### Search over strain along [0001] under uniaxial stress for a target volume per atom in Si11Ge3 (R3m)

To find the strain along [0001] under uniaxial stress at which the volume per atom of Si11Ge3 (R3m) comes to 21.21 Å³ within 0.01 Å³, we ran SevenNet-l3i5 calculations in SevenNet. Runs were only possible at -1, -0.5, 0, +0.5 and +1 %.

A first run was made at -1 % and gave 21.00 Å³.

Because stretching a crystal usually gives it more volume and the last result was too low, the next setting followed directly: -0.5 %. Its run gave 21.05 Å³.

Following a straight line through the last two points, the target should be reached near +1.10 %. We used +1 %, the nearest available setting, and obtained 21.21 Å³.

The value was within the tolerance, so we stopped after three runs.

The following table lists the runs in the order in which they were done.

| strain (%) | volume per atom (Å³) |
|---|---|
| -1 | 21.00 |
| -0.5 | 21.05 |
| 1 | 21.21 |